The question is which of these 9 crystals of two elements has a formation energy of -1.66 eV/atom, within 0.10 eV/atom. The formation energy is calculated with r2SCAN+D3(BJ)-ATM in the unnamed code, one candidate at a time.

Earlier calculations give the mean nearest-neighbour distance for every candidate, listed below.

| candidate | structure | mean nearest-neighbour distance (Å) |
|---|---|---|
| SiO2 | P3_221 | 1.611 |
| AgPd | R-3m | 2.814 |
| AuPd | R-3m | 2.822 |
| ThCd2 | P6/mmm | 3.066 |
| CuPd | R-3m | 2.619 |
| PdPt | R-3m | 2.756 |
| CeO2 | fluorite | 2.350 |
| SnO2 | fluorite | 2.190 |
| SnO2 | P3_221 | 1.946 |

Among crystals of two elements, a larger mean nearest-neighbour distance has mostly gone with a higher formation energy in earlier results, so the next candidate is chosen accordingly.

1. First up is ThCd2. Its formation energy comes out at -0.21 eV/atom.
2. Too high. The next candidate is CuPd, whose mean nearest-neighbour distance is smaller at 2.619 Å, and it gives -0.07 eV/atom.
3. CuPd broke the rule of thumb and moved the result away from the target, so more than the mean nearest-neighbour distance is involved. The search continues. To bring the value down, the next candidate has a smaller mean nearest-neighbour distance: SnO2 (fluorite) (2.190 Å). The result is -1.64 eV/atom.

With this result inside the tolerance, the search is complete after three runs.